At which pressure does the density of SiGeSn2 (R3m) come to 5.163 g/cm³, within 0.006 g/cm³? The question was answered with PBEsol calculations carried out in GPAW. Runs are available at 0, 0.5, 1 and 1.5 GPa and at no other settings, which means the setting in question can only be one of these.

The first run, at 0 GPa, gives 5.080 g/cm³.

It is known that pressure raises the density. With the current value too low, this pointed the search toward 1 GPa, and the run there gave 5.167 g/cm³. Since the value is within the tolerance, the search ends at this run, having used two runs in total.